**Finding the biaxial strain in the (110) plane that gives NaI (rock salt) a chosen minimum direct gap**

The question is: what biaxial strain in the (110) plane brings the minimum direct gap of NaI (rock salt) to 3.550 eV, to within 0.009 eV? The calculations use PBEsol in VASP. Only the following settings can be used in a run: 0, +0.8, +1.6 and +2.4 %.

We start at 0 %. The result is 3.603 eV. The result of the first run, made at the edge of the range of settings, was above the target. This leaves settings on one side only. Of these, +1.6 % is run next, with the result 3.486 eV.

The linear estimate from the last two runs is about +0.72 %. At +0.8 %, the nearest available setting, the result is 3.546 eV. The run at +0.8 % gives 3.546 eV and meets the target. In total, three runs were made.